The aim is to find the biaxial strain in the (0001) plane at which the minimum direct gap of WMoSeS3 (P3m1) reaches 1.35 eV, within 0.02 eV. This is determined with GFN1-xTB calculations in tblite 0.8.0. Runs are available at -1, 0, +1 and +2 % and at no intermediate or further settings.

A first run at 0 % results in 1.59 eV. Because the value is too high and one point does not give the direction, the next run is at -1 %. The result is 1.72 eV. Drawing a straight line through the last two points puts the target near +1.8 %. The run at +2 %, the nearest available setting, gives 1.36 eV. The result is within the tolerance, which ends the search. In total, three runs were needed.

The table below records each of the runs described above in the sequence in which they were carried out.

\begin{tabular}{lr}
\hline
strain (\%) & minimum direct gap (eV) \\
\hline
0 & 1.59 \\
-1 & 1.72 \\
2 & 1.36 \\
\hline
\end{tabular}